Reaching a chosen band gap in MgZn2O3 (P6_3mc) by adjusting pressure

The question here concerns MgZn2O3 (P6_3mc): what pressure brings its band gap to 1.598 eV, give or take 0.009 eV? Calculations with PW91, carried out in SIESTA 5.4.2, provide the answer. A run is possible at each of 0, 3, 6 and 12 GPa, and these are the only settings we can use.

We begin at 3 GPa, where the calculation yields 1.541 eV. Because the value falls short of the target and one point alone does not reveal the trend, we add a run at 12 GPa, which yields 1.682 eV. The linear estimate based on the two most recent runs is about 6.6 GPa. Since 6 GPa is the nearest setting available, we calculate there and find 1.593 eV. With this result inside the tolerance, the search stops, having taken three runs in total.